## Finding a wanted maximum zone-centre phonon frequency without LO shift among crystals of three elements

In this section I look among 15 crystals of three elements for one whose maximum zone-centre phonon frequency without LO shift is 747.8 cm⁻¹, to within 20.0 cm⁻¹. Each candidate was calculated in turn with PBE+D3, using CP2K.

From earlier calculations, the mean nearest-neighbour distance of each candidate is already known. I list these values in the following table.

| candidate | mean nearest-neighbour distance (Å) |
|---|---|
| In2BP3 (I-4m2) | 2.3211 |
| In2TeSe (R3m) | 2.7704 |
| GaIn2Sb3 (Imm2) | 2.7434 |
| Ga3As2P (I-4m2) | 2.4335 |
| CsRbH2 (R-3m) | 3.0753 |
| CuBiO2 (P3m1) | 2.1251 |
| LiSbTe2 (R-3m) | 3.0194 |
| Si2Ge3C (Imm2) | 2.2235 |
| GeSnO4 (Cmmm) | 1.9536 |
| GaAlP2 (P-4m2) | 2.3704 |
| GaInSe2 (P-6m2) | 2.5693 |
| B2PN (P-4m2) | 1.7337 |
| HgCdSe2 (P3m1) | 2.6669 |
| BiSbTe3 (R3m) | 3.0942 |
| Ga2AsP (R3m) | 2.4034 |

Earlier results for crystals of three elements show that those with a larger mean nearest-neighbour distance mostly have a lower maximum zone-centre phonon frequency without LO shift. I use this to guide the choice of the next candidate.

I began with CsRbH2, for which the maximum zone-centre phonon frequency without LO shift comes out as 710.8 cm⁻¹. The result is below the target. Moving to a smaller mean nearest-neighbour distance, I took In2TeSe, at 2.7704 Å, which gives 207.3 cm⁻¹. The result for In2TeSe does not follow the rule of thumb and lies further from the target. The mean nearest-neighbour distance is therefore not the only factor, and I continue. Since the value falls short of the target, the next candidate should have a smaller mean nearest-neighbour distance. I chose B2PN (1.7337 Å) and obtained 914.1 cm⁻¹. A linear estimate from the last two results places the target near a mean nearest-neighbour distance of 1.9776 Å. The closest remaining candidate is GeSnO4 (1.9536 Å), which gives 738.7 cm⁻¹. This is the crystal I was looking for, so the search ends here, after four runs.